Screening crystals that contain cobalt for a given mean nearest-neighbour distance

We search 9 crystals that contain cobalt for a mean nearest-neighbour distance of 2.48 Å, within 0.01 Å. Each candidate is calculated in turn with PET-OMat-S in UPET. The known mean atomic mass of the candidates is as follows.

| candidate | structure | mean atomic mass (u) |
|---|---|---|
| CoCuAuPt | Pmm2 | 128.63 |
| Co3Cu3Sn2 | R3m | 75.61 |
| FeCo2Ni4 | R-3m | 58.35 |
| Al2Co2Ag | R-3m | 55.94 |
| Co3Rh | P-6m2 | 69.93 |
| CoCuAgMo | F-43m | 81.57 |
| TiCoSi | Pnma | 44.96 |
| Co2Ni2Si7Ge | Fmm2 | 42.04 |
| BaSrCoNiO5 | Pmmm | 46.95 |

The choice follows a trend seen in earlier results for crystals that contain cobalt. Those with a higher mean atomic mass mostly have a larger mean nearest-neighbour distance.

The first candidate is Co2Ni2Si7Ge. Its mean nearest-neighbour distance comes out at 2.32 Å. The result is too low. We turn to a higher mean atomic mass and choose Co3Rh (69.93 u). It yields 2.49 Å. The crystal matches the target within the tolerance. The search ends.